The task was to find the pressure at which the volume per atom of Ba2ZrSnO6 (Fm-3m) reached 14.018 Å³, within 0.020 Å³. This was answered with calculations using PBEsol in the unnamed code. Runs were limited to 0, 1.5, 3 and 4.5 GPa, and the answer was sought among these settings only.

The first run, at 4.5 GPa, gave 13.902 Å³.

The next setting followed from physics: pressure lowers the volume per atom. As the value was too low, we ran 3 GPa, which gave 14.021 Å³.

With 14.021 Å³ at 3 GPa, the target of 14.018 Å³ was met, after two runs.